Target: a transverse strain of 0.183 % for CsGeI2Br (Pmmm), within 0.040 %. Setting: strain along [100] under uniaxial stress. Method: PBE in SIESTA. The available settings are limited to -2, -1, +1 and +2 %.

At −2 %, the first result is 0.370 %. So far the result is too high, and a crystal that is stretched in one direction usually shrinks across it. That points to +1 %, and the run there gives −0.168 %. A linear estimate from the last two runs points to about −1.0 %. The closest setting we can use is −1 %, and it gives 0.181 %. This result is within tolerance, and the search is done.